Tuning the Grüneisen parameter of GaAs (zinc blende) by pressure

Target: Grüneisen parameter of 0.583 for GaAs (zinc blende), within 0.010. Setting to vary: pressure. Calculations with PBEsol in VASP. The available settings are 0, 2, 4 and 6 GPa. Nothing in between can be run.

Initial setting 0 GPa. Got 0.744. The value from the first run was too high. That run was already at an end of the available settings. So the search moves to the one side left. Next is 2 GPa, with 0.668. By a straight line through the last two points, the target lies at about 4.2 GPa. The run at 4 GPa, the closest setting available, gives 0.583. This is within the tolerance of the target. The search ends.

The runs above, listed in order:

| pressure (GPa) | Grüneisen parameter at 300 K |
|---|---|
| 0 | 0.744 |
| 2 | 0.668 |
| 4 | 0.583 |